Here 15 crystals of space group I-4m2 are searched for an elastic constant C12 of 48.4 GPa, within 5.0 GPa, with one candidate at a time calculated by PET-OMat-S in UPET.

Listed below is the volume per atom of each candidate, taken from earlier calculations.

\begin{tabular}{lr}
\hline
candidate & volume per atom (Å³) \\
\hline
GaIn2SbAs2 & 29.791 \\
AlIn2Sb2P & 30.878 \\
Si7Ge3 & 21.317 \\
CoNi2Si3Ge3 & 14.230 \\
In5As4N & 26.354 \\
Al3Sb2As & 27.880 \\
ZrTaCoSi2 & 15.797 \\
GaIn2Sb2As & 32.015 \\
CaGaCuP2 & 18.277 \\
HfFePdSi2 & 14.631 \\
NaFeNiAs2 & 17.502 \\
GaB2SbAs2 & 18.559 \\
Si2Ge3Sn & 24.382 \\
NbAl2Co & 14.643 \\
AlGa2SbP2 & 23.645 \\
\hline
\end{tabular}

Earlier results for crystals of space group I-4m2 show that those with a larger volume per atom mostly have a lower elastic constant C12, which guides the choice among these candidates.

Calculated first, ZrTaCoSi2 gives 144.6 GPa. That is too high, so a crystal with a larger volume per atom comes next: Al3Sb2As, whose volume per atom is 27.880 Å³. It gives 21.2 GPa. By a linear estimate from the last two results, the target corresponds to a volume per atom of about 25.217 Å³. The closest remaining candidate, Si2Ge3Sn at 24.382 Å³, gives 21.8 GPa. With the result below the target, Si7Ge3 is chosen for its smaller volume per atom of 21.317 Å³. It gives 22.9 GPa. Too low a result calls for a smaller volume per atom, and CaGaCuP2, with 18.277 Å³, gives 25.3 GPa. Since the result is too low, the next candidate has a smaller volume per atom. This is NaFeNiAs2, at 17.502 Å³, and it gives 45.5 GPa. Since this is within the tolerance of the target value, this crystal is the one that was looked for, found after six runs.